Which of 11 crystals of four elements has a mean nearest-neighbour distance of 2.498 Å, within 0.030 Å? We calculate the mean nearest-neighbour distance for one candidate at a time, with PET-OMat-S in UPET. Each candidate's mean atomic mass is known beforehand:

```
candidate	mean atomic mass (u)
Ta5NbC3N3 (Imm2)	89.6
TaFePb2O6 (Pmm2)	74.7
CdNiSi2O6 (C2/c)	32.3
VPdTe2S2 (P2/m)	79.4
ZrPdRuSi2 (I-4m2)	71.0
CsK3Ta2Cl12 (P-4m2)	57.6
Ta2Al4CuPt (Cmmm)	91.1
HgPbTeS (P3m1)	141.9
SrMg2AsP (P3m1)	48.4
HgPb3Se2S2 (Cm)	130.5
Cd3CoAgPd3 (P4mm)	102.9
```

In earlier results for crystals of four elements, the mean nearest-neighbour distance is mostly larger where the mean atomic mass is higher. This is used to pick candidates. The first calculation, for CdNiSi2O6, gives 1.739 Å. The value falls short, so we choose a higher mean atomic mass. Cd3CoAgPd3, with 102.9 u, gives 2.781 Å. A straight line through the last two results puts the target at a mean atomic mass of about 83.7 u. Of the remaining candidates, VPdTe2S2 comes nearest (79.4 u) and gives 2.481 Å. This is the crystal that was looked for, and the search ends.